The target is an in-plane stress of -7.984 GPa ± 1.000 GPa for ZrWMo2N4 (P-3m1). The required biaxial strain in the (0001) plane is found from PBE runs in VASP 6.6.1. Calculations are available only at -2.4, -1.2, +1.2 and +2.4 %.

A first calculation at +2.4 % yields 13.000 GPa.

The result so far is too high. Given that more stretching needs more tensile stress, -1.2 % is run next and yields -7.797 GPa.

This is within tolerance, and the search ends.